Target: an elastic constant C13 of 87 GPa, within 5 GPa, among 11 crystals of 5 elements. Candidates are run one by one with PBEsol in VASP 6.6.1. For each candidate, the formation energy from earlier calculations is as follows.

| candidate | formation energy (eV/atom) |
|---|---|
| KSrCO3F (P-6m2) | -2.4879 |
| Nb2V2Si4As3P (I4mm) | -0.6070 |
| MgTiZnSnO6 (R3) | -2.3270 |
| NaLiGeTeO6 (R3) | -1.6679 |
| ZrHfSiGeO8 (I-4) | -2.9743 |
| BaSrCu2S2F2 (P4mm) | -2.1168 |
| ZrSiGeSnO8 (I-4m2) | -2.4359 |
| LaNbSiGeO8 (I-4m2) | -2.6052 |
| CdAgHCO3 (P-6m2) | -0.7361 |
| Cs3RbIBrCl2 (P4/mmm) | -1.8569 |
| CdCuAgSiSe4 (I-4) | -0.3392 |

Guide for crystals of 5 elements, from earlier results: a higher formation energy mostly comes with a lower elastic constant C13. Calculated first, LaNbSiGeO8 has an elastic constant C13 of 112 GPa. The result exceeds the target, so the search moves to a higher formation energy: BaSrCu2S2F2 (-2.1168 eV/atom) yields 55 GPa. On a straight line through the last two points, the target lies near a formation energy of -2.3910 eV/atom. ZrSiGeSnO8 (-2.4359 eV/atom) is nearest and yields 139 GPa. A straight line through the last two results puts the target at a formation energy of about -2.2384 eV/atom. Of those left, MgTiZnSnO6 comes nearest (-2.3270 eV/atom) and gives 88 GPa. This is the crystal that was sought, and the search ends.